Sought is the pressure at which AlIn5N6 (Cm) has a lattice parameter a of 12.6088 Å, within 0.0100 Å. Calculations with PBEsol in VASP are used. Runs are restricted to 0, 2.5, 5, 7.5 and 10 GPa, and no other settings can be used.

Starting at 0 GPa, the result is 12.7450 Å. It is known that pressure usually shortens the lattice parameters. With the current value too high, 2.5 GPa was therefore chosen next, and 12.6750 Å was obtained.

A straight line through the last two runs reaches the target at about 4.9 GPa. The nearest available setting is 5 GPa, which gives 12.6099 Å. This is within the tolerance, and the search ends.